I searched for the biaxial strain in the (001) plane at which the band gap of SiGeN2O (Cm) is 3.8 eV, give or take 0.1 eV, using AM05 in VASP 6.6.1. Runs are possible at -3.6, -2.4, -1.2 and 0 % and at no setting in between.

I started at -2.4 %, which gave 4.1 eV. Since the value was too high and a single run gives no direction, I tried 0 % next and got 3.8 eV. That was close enough, so the search ended after two runs.